Our question is which of 13 films that contain titanium has a density of states near the Fermi level of 1.7 states/eV per atom, allowing a tolerance of 0.1 states/eV per atom. We calculate the density of states near the Fermi level with PBE in GPAW 26.7.0, one candidate after another. For each candidate we also know the mean nearest-neighbour distance from previous calculations. These values are collected in the following table.

| candidate | crystal structure | film | mean nearest-neighbour distance (Å) |
|---|---|---|---|
| TiGe2(100) | Fddd | 6.3 Å | 2.5692 |
| ZrTiGe2(010) | Amm2 | 3.9 Å | 2.6877 |
| Ti2NbN3(010) | Immm | 6.5 Å | 2.0747 |
| ZrTiSi4(110) | F222 | 4.3 Å | 2.4790 |
| TiW4(100) | C2/m | 19.4 Å | 2.6707 |
| TiVGe4(110) | F222 | 6.5 Å | 2.5295 |
| TiTaB2(10-10) | R-3m | 3.7 Å | 2.0051 |
| TiTaNbC3(010) | Imm2 | 8.9 Å | 2.1316 |
| TiGa6W(010) | C2/m | 5.7 Å | 2.6744 |
| Ti3Ag(111) | Cu3Au type | 9.5 Å | 2.8287 |
| TiTaAl3Ag(010) | Amm2 | 4.0 Å | 2.7361 |
| HfTiSi4(110) | F222 | 4.3 Å | 2.4765 |
| Ti3Sn(001) | Cmcm | 9.5 Å | 2.7916 |

A helpful pattern comes from earlier results for films that contain titanium: when the mean nearest-neighbour distance is larger, the density of states near the Fermi level is mostly higher too. We use this to decide where to look. Our first choice is Ti3Sn(001). Its density of states near the Fermi level turns out to be 1.4 states/eV per atom. Since the result is too low, the next candidate should have a larger mean nearest-neighbour distance. Ti3Ag(111), at 2.8287 Å, gives 1.7 states/eV per atom. With this result we have found the crystal we were after, and no further calculations are needed. In total, the search for 1.7 states/eV per atom took two runs.